Using MACE-MPA-0 in MACE 0.3.16, we calculate the maximum zone-centre phonon frequency without LO shift of 10 crystals that contain indium one by one until a value of 659 cm⁻¹, within 20 cm⁻¹, is found. Below, each candidate is listed with its known mean atomic mass.

| candidate | mean atomic mass (u) |
|---|---|
| InAuO (P4/mmm) | 109.3 |
| ScAlIn2N4 (I-4) | 44.7 |
| In2Cu3Au (P-6m2) | 102.9 |
| Al3Ga2InN6 (Pm) | 34.9 |
| LiIn7 (P-6m2) | 101.3 |
| AlIn2As2P (Cm) | 72.9 |
| In3As2P (P3m1) | 87.5 |
| Ti4AlInN2 (P-6m2) | 45.2 |
| Ta3Nb3In2 (Pmm2) | 131.4 |
| YInPdO4 (I4mm) | 53.4 |

The choice of candidates follows a trend from earlier results for crystals that contain indium: a higher mean atomic mass mostly comes with a lower maximum zone-centre phonon frequency without LO shift.

We start with InAuO, which gives 277 cm⁻¹. The value is too low. We therefore turn to YInPdO4, whose mean atomic mass is lower at 53.4 u, and obtain 651 cm⁻¹. This matches the target of 659 cm⁻¹, so the search ends with this crystal.